Exercise: a search through crystals that contain oxygen for a chosen density

Here we search for a density of 5.936 g/cm³, within 0.100 g/cm³, among 9 crystals that contain oxygen. Candidates are calculated one at a time with r2SCAN+D3(BJ) in the unnamed plane-wave code. The table below lists the mean atomic mass of each candidate, which is already known.

| candidate | mean atomic mass (u) |
|---|---|
| Zn5CdTe5O (P3m1) | 91.11 |
| Ca2ScTaO6 (P4/mmm) | 40.21 |
| InAgO2 (P4/mmm) | 63.67 |
| CaBiAsO6 (P312) | 46.66 |
| Sr2ZrPdO6 (Fm-3m) | 46.89 |
| LiScO2 (R-3m) | 20.97 |
| Na2La2Ti3O10 (I4/mmm) | 36.91 |
| SiO2 (C222_1) | 20.03 |
| MgSnO2 (Imma) | 43.75 |

To choose the next candidate, we use a trend seen in earlier results for crystals that contain oxygen: those with a higher mean atomic mass mostly have a higher density.

First we calculate MgSnO2 and obtain 4.466 g/cm³. We need a higher result, which points to a higher mean atomic mass. Sr2ZrPdO6, with 46.89 u, gives 6.038 g/cm³. The result is above the target. We therefore pick a crystal with a lower mean atomic mass, CaBiAsO6 (46.66 u), and get 5.991 g/cm³. That meets the target of 5.936 g/cm³ within the tolerance, so this is the crystal we wanted.